## Selection of a crystal by Drude plasma energy from crystals of space group P3m1

Which of 10 crystals of space group P3m1 had a Drude plasma energy of 3.374 eV, to within 0.200 eV, was determined by calculating one candidate at a time with PBE in VASP. Values of the Fermi velocity, taken from earlier calculations, were available for all candidates and are listed below.

```
candidate	mean Fermi velocity (×10⁵ m/s)
CoPd	3.373
NbWCN	3.811
TaVN2	2.530
Fe2NiCu	3.176
AlNiRh	4.363
FePdPt	4.531
TiAl2Co	1.749
Ag2AuSn	10.757
ZrWN	6.069
CuAgIrMo	5.683
```

Among crystals of space group P3m1, a higher Fermi velocity had mostly gone with a higher Drude plasma energy in earlier results, and the candidates were chosen accordingly.

Calculation began with TiAl2Co, whose Drude plasma energy came out at 2.461 eV.

This was too low, so a crystal with a higher Fermi velocity came next: Fe2NiCu, with 3.176 ×10⁵ m/s. It gave 5.489 eV.

A linear estimate from the last two results placed the target near a Fermi velocity of 2.179 ×10⁵ m/s. The closest remaining candidate was TaVN2, at 2.530 ×10⁵ m/s, which gave 2.693 eV.

The search was stopped at this point. Judged by the results and by the rule behind the search, the crystal sought should have had a Fermi velocity from 2.530 ×10⁵ m/s to 3.176 ×10⁵ m/s. None of the untried candidates lay within these bounds. The closest value recorded, 2.693 eV, belonged to TaVN2.